Selection of films that contain aluminium with a given work function

We search 12 films that contain aluminium for a work function of 4.131 eV, within 0.060 eV, calculating one candidate at a time with PBEsol in Quantum ESPRESSO.

Earlier calculations give the mean nearest-neighbour distance for every candidate, as shown in the following table.

| candidate | crystal structure | film | mean nearest-neighbour distance (Å) |
|---|---|---|---|
| TiAl2Cu(100) | Pmn2_1 | 8.2 Å | 2.5795 |
| ScVAl2(110) | Pmmm | 6.9 Å | 2.6265 |
| HfAlPd(110) | half-Heusler | 10.9 Å | 2.5860 |
| AlAs(001) | rock salt | 13.1 Å | 2.5813 |
| Al3Co(11-20) | R-3m | 4.2 Å | 2.4626 |
| Al3Rh(11-20) | P-6m2 | 5.8 Å | 2.5079 |
| MnAlNi2(110) | Heusler | 6.1 Å | 2.4267 |
| Sc3Al(111) | – | 10 Å, Sc at the surface | 3.0086 |
| NaAlGe(100) | P4/nmm | 8.3 Å | 2.7239 |
| AlBN2(010) | Pmn2_1 | 5.0 Å | 1.6325 |
| NbCrAlC(11-20) | P-6m2 | 6.0 Å | 2.1463 |
| La5Zn2Al3Ge5(110) | – | 8 Å, Zn at the surface | 2.6667 |

Since earlier results for films that contain aluminium mostly pair a larger mean nearest-neighbour distance with a smaller work function, the candidates are chosen accordingly.

Starting with TiAl2Cu(100), the result is 4.377 eV. Above the target, the search moves to a larger mean nearest-neighbour distance and takes NaAlGe(100) (2.7239 Å). This gives 3.257 eV. Joining the last two results by a straight line gives about 2.6112 Å as the mean nearest-neighbour distance for the target. ScVAl2(110), with 2.6265 Å, is nearest among those left and gives 3.924 eV. From a straight line through the two latest results, the target corresponds to a mean nearest-neighbour distance of roughly 2.5963 Å. Among the remaining crystals, HfAlPd(110) (2.5860 Å) is closest. Its result is 4.075 eV. This crystal meets the target of 4.131 eV within the tolerance, and the search stops.